## A search of films that contain aluminium by band gap

The goal is to find which of 10 films that contain aluminium has a band gap of 0.5 eV, within 0.1 eV. The band gap is calculated with PBEsol in Quantum ESPRESSO, one candidate at a time.

We begin with known values. The following table gives the mean nearest-neighbour distance of each candidate from earlier calculations.

```
candidate,crystal structure,film,mean nearest-neighbour distance (Å)
YAl2InN4(11-20),R3m,4.7 Å,1.926
AlMoB(001),Cmcm,7.7 Å,2.139
Sc3AlInN5(010),Cm,8.9 Å,2.127
TiAlNiRu(110),P4mm,10.7 Å,2.498
Al2SbAs(110),–,"8 Å, Sb at the surface",2.478
Ti2TaAl3(110),Pmmm,6.9 Å,2.732
TiNbAlC(10-10),P-3m1,8.0 Å,2.254
AlN(10-10),wurtzite,16.2 Å,1.858
AlP(0001),R-3m,6.6 Å,2.249
GaAlN2(11-20),P3m1,9.4 Å,1.866
```

Among films that contain aluminium, a larger mean nearest-neighbour distance mostly goes with a smaller band gap. This is known from earlier results. It helps us choose the next candidate.

The first candidate is GaAlN2(11-20). Its band gap comes out as 2.3 eV.

This result is too high. So the next candidate should have a larger mean nearest-neighbour distance. I chose Al2SbAs(110), with a mean nearest-neighbour distance of 2.478 Å. It gives 0.4 eV.

The result lies within the tolerance. This crystal is the answer, found after two runs.